### Adjusting biaxial strain in the (0001) plane to reach a specified density in TiAs (NiAs type)

The aim is to find the biaxial strain in the (0001) plane at which TiAs (NiAs type) has a density of 5.91 g/cm³, within 0.01 g/cm³. Each run is a PBEsol calculation in VASP 6.6.1. The available settings are -0.8, 0, +0.8 and +1.6 %, and runs at any other setting are not possible.

The search begins at 0 %, which gives 5.95 g/cm³.

Value too high. The correction follows from the fact that stretching a crystal usually lowers its density, so +0.8 % is run next and gives 5.91 g/cm³. This matches the target within tolerance. Two runs in total.